The search covers 12 crystals of space group R-3 that contain oxygen, looking for a Young's modulus of 90.38 GPa within 6.00 GPa. I calculated the Young's modulus for one candidate at a time, with MACE-MPA-0 in MACE. Earlier calculations give the volume per atom for every candidate, listed here:

```
candidate	volume per atom (Å³)
La4Hf3O12	13.78
ZrHgB2O6	11.86
Mg3SeO6	10.63
ZrCdB2O6	11.44
ZrZnB2O6	10.35
La4Al3GaO12	11.41
La4Zr3O12	14.11
BaSnO3	16.90
LiNbO3	11.75
Y2TeO6	17.66
La2AlGaO6	11.64
ScInBi2O6	14.95
```

Earlier results for crystals of space group R-3 that contain oxygen show that those with a larger volume per atom mostly have a lower Young's modulus. That gives a sensible way to choose which candidate to try. The search begins with ZrZnB2O6. Its Young's modulus is 159.34 GPa. The value is too high. Going to a larger volume per atom leads to La4Hf3O12 at 13.78 Å³, which gives 186.93 GPa. Against expectation, the result for La4Hf3O12 is further from the target. The volume per atom is evidently not the whole story, so the search continues. Since the last result was too high, a candidate with a larger volume per atom was taken. For Y2TeO6 (17.66 Å³), 62.41 GPa was obtained. A straight line through the last two results puts the target at a volume per atom of about 16.79 Å³. Of the crystals left, BaSnO3 comes nearest (16.90 Å³), and it gives 86.74 GPa. This crystal is the answer, since its result is within the tolerance of the target.